Finding the pressure at which HC2 (P2_1/c) reaches a given lattice parameter c

Consider HC2 (P2_1/c). Calculations with rVV10 in the unnamed plane-wave code are used to find the pressure at which its lattice parameter c equals 14.86 Å, to within 0.05 Å. Runs are available only at 0, 1, 2 and 3 GPa, and no intermediate settings may be used.

A first calculation at 0 GPa yields 15.82 Å. So far the value is too high. Since pressure usually shortens the lattice parameters, the next setting should lie on the side that corrects this, and we therefore try 2 GPa, which gives 15.11 Å. Drawing a straight line through the last two results, we expect the target near 2.7 GPa. We therefore run at 3 GPa, the closest setting available, and obtain 14.84 Å. Since this is close enough to the target of 14.86 Å, no further runs are needed.